To find the crystal among 11 crystals that contain magnesium whose volume per atom is 12.07 Å³, within 0.80 Å³, the candidates were calculated one by one with VASP at the PBEsol level. The table below lists the known mean atomic mass of all the candidates.

<table>
<tr><th>candidate</th><th>structure</th><th>mean atomic mass (u)</th></tr>
<tr><td>MgRe3</td><td>Fm-3m</td><td>145.7</td></tr>
<tr><td>GdMg</td><td>CsCl type</td><td>90.8</td></tr>
<tr><td>MgTi2</td><td>P-62m</td><td>40.0</td></tr>
<tr><td>MgH8C2S2N2O4</td><td>P2_1/c</td><td>11.2</td></tr>
<tr><td>MgZn3O4</td><td>Cm</td><td>35.6</td></tr>
<tr><td>Mg4H7F</td><td>Imm2</td><td>10.3</td></tr>
<tr><td>Sr3Mg</td><td>Fm-3m</td><td>71.8</td></tr>
<tr><td>Mg2Sn</td><td>antifluorite</td><td>55.8</td></tr>
<tr><td>MgGeSb2</td><td>P-4m2</td><td>85.1</td></tr>
<tr><td>MgBH5</td><td>Immm</td><td>5.7</td></tr>
<tr><td>MgAu2Se2</td><td>I4/mmm</td><td>115.2</td></tr>
</table>

For crystals that contain magnesium, earlier results indicate that a higher mean atomic mass usually goes together with a larger volume per atom. This helped in deciding which candidate to try.

Starting with Mg4H7F, the volume per atom comes out as 10.18 Å³.

The result is too low, which points to a higher mean atomic mass. The next candidate is therefore MgH8C2S2N2O4, with a mean atomic mass of 11.2 u, and it gives 12.38 Å³.

This meets the target of 12.07 Å³ within the tolerance, so the search ends with this crystal after two runs.